At which biaxial strain in the (001) plane the band gap of PaYO4 (I4_1/amd) comes to 2.97 eV, within 0.02 eV, is settled here by calculations with r2SCAN in the unnamed plane-wave code. Only the settings 0, +1.5, +3 and +4.5 % were available for the runs.

A first run is made at 0 % and gives 3.22 eV. A value that is too high at an end of the range leaves just one direction to go. So the search moves to +3 %. This run gives 2.97 eV. The tolerance is satisfied at this point, which concludes the search.